Here we look for a pressure that brings the density of TiVSi (R3m) to 4.65 g/cm³. The tolerance is 0.02 g/cm³. The runs use r2SCAN in VASP 6.6.1. The calculations can be done at 0, 3, 6 and 12 GPa. No other settings are available.

We start at 0 GPa. The result is 4.50 g/cm³. The last value was too low. Since pressure raises the density, the right move is toward 3 GPa. The result there is 4.60 g/cm³. Good direction, but we need more. At 12 GPa the result is 4.86 g/cm³. A straight line through the last two points meets the target at roughly 4.7 GPa. So we try 6 GPa next. The result is 4.69 g/cm³. The settings 3 GPa and 6 GPa are neighbours, and the target of 4.65 g/cm³ lies between their results. Neither result is within the tolerance, though. The closest is 6 GPa, with 4.69 g/cm³. A straight line between the two results reaches the target at about 4.7 GPa.